The aim is to identify, among 12 crystals of space group I-4m2 that contain nitrogen, a crystal with a volume per atom of 11.18 Å³ within 0.20 Å³, calculating the volume per atom of one candidate after another with LDA in Quantum ESPRESSO.

The following table lists the candidates with the mean atomic mass of each, taken as known.

```
candidate  mean atomic mass (u)
TiTaPN                    68.45
Al2BAsN2                  27.95
Sc3Ga5N8                  37.22
YScAl2N4                  30.48
Ga3SbN2                   59.82
Cu2IN                     67.00
Ga3P2N                    47.52
Al2InAsN2                 45.29
YSc2AlN4                  32.73
ZrBN2Cl                   33.10
HfBN2Cl                   50.55
Al2GaAsN2                 37.77
```

Among crystals of space group I-4m2 that contain nitrogen, a higher mean atomic mass has generally gone together with a larger volume per atom in earlier results, which helps to decide which candidate to try.

1. The first candidate is Sc3Ga5N8, with a calculated volume per atom of 12.11 Å³.
2. As the result is too high, the search moves to a lower mean atomic mass and takes YScAl2N4 (30.48 u), which comes out at 10.61 Å³.
3. A linear estimate through the previous two points places the target at a mean atomic mass near 33.04 u. Of the untried candidates, ZrBN2Cl with 33.10 u lies closest and comes out at 13.22 Å³.
4. A straight line through the last two results puts the target at a mean atomic mass of about 31.05 u. Of the candidates left, YSc2AlN4 comes nearest, at 32.73 u, and gives 11.21 Å³.

The value is close enough to the target of 11.18 Å³, so the search ends with this crystal.